# Mean nearest-neighbour distance as a selection criterion for crystals that contain sulfur

From a set of 10 crystals that contain sulfur, a crystal with a mean nearest-neighbour distance of 2.472 Å, allowing a deviation of 0.020 Å, is to be found. Each candidate is calculated individually in Quantum ESPRESSO 7.5 at the PBEsol level.

Known values of the mean atomic mass for the candidates are collected in the table below.

\begin{tabular}{lrr}
\hline
candidate & structure & mean atomic mass (u) \\
\hline
KS3Cl & R3m & 34.1 \\
CdS & R3m & 72.2 \\
Y2Tl2TeS3 & Cm & 101.3 \\
LiScTaS4 & P2/m & 51.6 \\
Pb2SeS & Imma & 131.4 \\
GaCuS2 & P3m1 & 49.3 \\
Cs2HgS & Heusler & 124.6 \\
HgS & wurtzite & 116.3 \\
Zn3Cd5Se7S & R3m & 83.9 \\
Al3GaS6 & R-3 & 34.3 \\
\hline
\end{tabular}

Candidates are selected using a trend found in earlier results for crystals that contain sulfur: those with a higher mean atomic mass mostly have a larger mean nearest-neighbour distance. For Al3GaS6, the first candidate, the calculated mean nearest-neighbour distance is 2.389 Å. This result is below the target, so a crystal with a higher mean atomic mass is taken next: LiScTaS4, whose mean atomic mass is 51.6 u. It gives 2.477 Å. This crystal is therefore accepted as the one looked for, and the search is concluded.